At which strain along [010] under uniaxial stress does the density of Zn3TeSeS (Imm2) come to 5.19 g/cm³, within 0.01 g/cm³? This question is answered here with PBEsol calculations in VASP. Only the settings -3, -1.5, 0, +1.5 and +3 % were available for the runs.

A first run was made at +3 % and gave 5.17 g/cm³. It is known that stretching a crystal usually lowers its density. As the current value was too low, this pointed towards +1.5 %, and that run returned 5.19 g/cm³. Since this result lies within the tolerance, the search was complete after two runs.